### Searching crystals of space group I-4m2 for a target longitudinal speed of sound

The task is to find which of 14 crystals of space group I-4m2 has a longitudinal speed of sound of 6.96 km/s, within 0.10 km/s. The longitudinal speed of sound is calculated for one candidate at a time, with PBEsol in the unnamed plane-wave code. Each candidate's mean atomic mass is given in the following table.

| candidate | mean atomic mass (u) |
|---|---|
| MgZn4Te5 | 92.4 |
| ZnHg4S5 | 102.8 |
| TiAl2Ag | 52.4 |
| LaTaSi2O8 | 42.0 |
| CdHg4S5 | 107.5 |
| ZrHf2TiN4 | 69.0 |
| VWC | 82.3 |
| LaCuAuGe2 | 108.9 |
| Ga2CuPS2 | 49.7 |
| Cd3Te2Se | 111.9 |
| In5Bi2P3 | 108.5 |
| Mg2Zn2CdTe5 | 93.0 |
| InAgAu2 | 154.2 |
| BaMgGa3 | 74.2 |

Earlier results for crystals of space group I-4m2 show a trend. Those with a higher mean atomic mass mostly have a lower longitudinal speed of sound. This guides the choice. The rule applies only to crystals of space group I-4m2.

The first candidate is BaMgGa3. Its longitudinal speed of sound comes out at 4.14 km/s. The value falls short. A lower mean atomic mass should help. LaTaSi2O8 has 42.0 u and gives 6.98 km/s. That is the crystal looked for. No further candidates are needed.